Finding the strain along a shortest lattice vector under uniaxial stress at which InTeI (single layer) reaches a target film height

We sought the strain along a shortest lattice vector under uniaxial stress at which the film height of InTeI (single layer) reaches 4.60 Å, within 0.01 Å, using SevenNet-l3i5+D3(BJ) calculations in SevenNet. Runs can be carried out only at 0, +0.75, +1.5 and +3 %, with no intermediate settings.

Starting at 0 %, we obtain 4.77 Å.

With the first run placed at one end of the range of settings and its result too high, all remaining candidates lie on a single side. Among them, +1.5 % comes next, and it gives 4.60 Å.

This agrees with the target of 4.60 Å within the tolerance, and the search therefore ends here.